Among 10 crystals with the wurtzite structure, a crystal with a band gap of 0.7 eV, within 0.1 eV, is sought. Candidates are calculated one after the other with mBJ in VASP. Relaxation of the crystal structures was carried out earlier with PBEsol.

For all candidates, the mean atomic mass is known in advance. The values are given in the following table.

```
candidate	mean atomic mass (u)
GaP	50
MgO	20
GaSb	96
BAs	43
MgSe	52
ZnS	49
GeC	42
AlN	20
InP	73
ZnSe	72
```

In choosing candidates, use is made of earlier results for crystals with the wurtzite structure, in which a smaller band gap was mostly found where the mean atomic mass was higher.

A first calculation was made for MgO, giving 5.7 eV. The last result lies above the target, which points to a crystal with a higher mean atomic mass. GaSb, at 96 u, produces 0.7 eV. With this result, the crystal sought is identified, and the search is stopped.